The question is this. At which biaxial strain in the (010) plane does the density of Al2Ga3InN6 (Cm) reach 5.366 g/cm³, within 0.020 g/cm³? Calculations with PBEsol in VASP will answer it. Runs are possible at -3, -1.5, 0, +1.5 and +3 %, and at no other setting.

A first calculation at 0 % yields 5.479 g/cm³.

So far the result is too high. It is known that stretching a crystal usually lowers its density. The search therefore moves to +1.5 %. The value there is 5.368 g/cm³. This lies within the tolerance of the target, so the search ends.